### Identifying a crystal among crystals that contain lead with a required band gap

Among 13 crystals that contain lead, a crystal with a band gap of 1.29 eV, within 0.10 eV, is sought. The candidates are calculated individually with PBE in VASP. The table below lists the formation energy of each candidate, taken from previous calculations.

| candidate | structure | formation energy (eV/atom) |
|---|---|---|
| Fe2Co4SiPb | R-3m | −0.021 |
| Pb2BrClF2 | P4mm | −1.764 |
| Pb6Se5S | P2/m | −0.564 |
| Zn3PbS4 | R3m | −0.642 |
| TaPbAsO6 | P312 | −1.866 |
| Ta2SiPb | Pmn2_1 | 0.379 |
| KPb2 | cubic Laves | −0.163 |
| LaGePb | P-6m2 | −0.417 |
| Hg2Pb2Te3Se | Cm | −0.263 |
| TiSnPb2O6 | R3m | −1.844 |
| PbBi2Te4 | I-4m2 | −0.165 |
| SnPb2C | P6_3mc | 0.841 |
| SrZrTiPbO6 | Pm | −2.813 |

Among crystals that contain lead, a higher formation energy has in earlier results mostly gone together with a smaller band gap. The search makes use of this tendency.

For the first candidate, LaGePb, the band gap comes out as 0.00 eV. The result is too low, so a crystal with a lower formation energy is taken next: Pb2BrClF2, with a formation energy of −1.764 eV/atom. It gives 3.02 eV. The straight line through the two most recent results reaches the target near a formation energy of −0.992 eV/atom. Zn3PbS4, with −0.642 eV/atom, is the closest candidate left. Its result is 0.88 eV. The search ends without a match. Based on the results so far and the rule guiding the search, the wanted crystal should have a formation energy between −1.764 eV/atom and −0.642 eV/atom, yet none of the untried candidates falls in that range. The closest result was that of Zn3PbS4, at 0.88 eV.